### Pressure needed to reach a target effective hole mass in CaBr2 (rutile)

We look for the pressure at which the effective hole mass of CaBr2 (rutile) equals 1.76 mₑ, allowing a tolerance of 0.01 mₑ. The answer comes from calculations with GLLB-SC in GPAW. Before these calculations, the structures had been relaxed with another method, r2SCAN. The runs were limited to 0, 1, 2 and 3 GPa, and any answer has to be chosen from among these settings.

The search starts at 0 GPa, and the value there is 1.88 mₑ. The search began at one boundary of the settings, where the value proved too high. Moving to the only side left, it tries 2 GPa and finds 1.73 mₑ. The target lies between the results at 0 GPa and 2 GPa, so the next run is at 1 GPa, between the two. It gives 1.80 mₑ. The target of 1.76 mₑ lies between the results for 1 GPa and 2 GPa, which are neighbouring settings, but neither result is within the tolerance. The closer of the two is 2 GPa, at 1.73 mₑ. A straight line between the two results reaches the target at about 1.6 GPa.